The question was which of 11 crystals of space group C2 that contain chlorine reaches a density of 3.21 g/cm³ within 0.30 g/cm³, and we answered it by calculating one candidate at a time with PET-OMat-S in UPET 0.3.1.

The table gives the known mean atomic mass of every candidate.

```
candidate  mean atomic mass (u)
Li6HS2Cl                   14.2
K6HS2Cl                    33.5
Au4N3Cl3                   93.6
Cu6TeSCl2                  61.2
Na6HS2Cl                   23.9
Ag6TeSCl2                  87.8
BaLaBiCl8                  69.9
Cd4Sb6ICl                 111.9
Au6TeSCl2                 141.2
Cu2NCl                     44.1
Cd4Bi6ICl                 155.5
```

Earlier results for crystals of space group C2 that contain chlorine show that those with a higher mean atomic mass mostly have a higher density, which guides the choice among these candidates. For Au4N3Cl3, the first candidate, the density is 7.83 g/cm³. This is too high, so we turned to a crystal with a lower mean atomic mass: Li6HS2Cl, whose mean atomic mass is 14.2 u, gives 1.38 g/cm³. The last two results, taken on a straight line, call for a mean atomic mass near 36.7 u, and the best match remaining, K6HS2Cl with 33.5 u, gives 1.42 g/cm³. As this falls short of the target, we moved to Cu6TeSCl2, a crystal with a higher mean atomic mass (61.2 u), which gives 5.51 g/cm³. A linear estimate from the last two results points to a mean atomic mass of about 45.6 u. Among those left, Cu2NCl (44.1 u) is closest, with a result of 4.94 g/cm³. Taken together, the results so far and the rule guiding the search place the wanted crystal at a mean atomic mass between 33.5 u and 44.1 u, but none of the remaining untried candidates falls in that range. The closest result was that of Cu2NCl, at 4.94 g/cm³, so the search ends here after five runs without a match.